## Searching crystals of four elements for a wanted elastic constant C11

Question: which of 13 crystals of four elements reaches an elastic constant C11 of 273.06 GPa, to within 10.00 GPa? Candidates are run one after another with PET-OMat-S in UPET 0.3.1. Here is the volume per atom for each candidate, taken from earlier calculations.

| candidate | structure | volume per atom (Å³) |
|---|---|---|
| KIn2AsC | P4mm | 27.2 |
| Ti2Ta2NiRu5 | P4mm | 14.8 |
| Cd3CoAgPt3 | P4mm | 17.1 |
| CdSiTeC | R3m | 22.8 |
| CaCr4CoO8 | F-43m | 11.6 |
| Mg2Zn5CdS8 | R3m | 21.6 |
| Nb8GaNi2Si | P422 | 16.4 |
| ScAlGa2N4 | P-42m | 12.2 |
| Ba2TaAlO6 | P4/mmm | 13.2 |
| NiCuSn2O6 | R3 | 11.6 |
| LiZnPO4 | I-4 | 12.3 |
| Ga2In2AsN3 | R3m | 16.6 |
| SrAlGaS4 | P4/nbm | 24.3 |

Since earlier results for crystals of four elements show a larger volume per atom mostly going with a lower elastic constant C11, the search follows that pattern when choosing candidates. The first candidate is Ti2Ta2NiRu5, with an elastic constant C11 of 321.25 GPa. Since that is too high, we pick Cd3CoAgPt3, whose volume per atom is larger at 17.1 Å³. Its result is 147.62 GPa. A straight line through the last two results puts the target at a volume per atom of about 15.4 Å³. Of the crystals left, Nb8GaNi2Si comes nearest (16.4 Å³) and gives 266.62 GPa. That matches the target of 273.06 GPa, so the search ends here.